Among 10 crystals of three elements, one with an elastic constant C12 of 43.5 GPa (tolerance 4.0 GPa) is wanted. Candidates are calculated singly with PET-OMAD-S in UPET. Earlier calculations give the following values of mean nearest-neighbour distance for the candidates.

| candidate | structure | mean nearest-neighbour distance (Å) |
|---|---|---|
| RbLuSe2 | R-3m | 2.961 |
| Nb2BAs | P6_3/mmc | 2.369 |
| ZnHg5Te6 | P31m | 2.743 |
| Zn5CdSe6 | P3m1 | 2.454 |
| Ga2BAs3 | P3m1 | 2.258 |
| AlIn2Sb3 | P3m1 | 2.740 |
| TaNbP2 | R-3m | 2.509 |
| YTaC2 | R-3m | 2.293 |
| InAgI2 | I4/mcm | 3.003 |
| HfNb3C4 | P-43m | 2.089 |

Among crystals of three elements, a larger mean nearest-neighbour distance has mostly gone with a lower elastic constant C12 in earlier results. The search uses this to pick candidates.

1. The first candidate is RbLuSe2, with an elastic constant C12 of 18.9 GPa.
2. Below the target, so the search turns to a smaller mean nearest-neighbour distance. AlIn2Sb3, at 2.740 Å, yields 29.1 GPa.
3. A straight line through the two latest results suggests a mean nearest-neighbour distance of about 2.428 Å. The next run is for Zn5CdSe6, at 2.454 Å, and gives 44.4 GPa.

With this result, the sought crystal is found and the search is complete.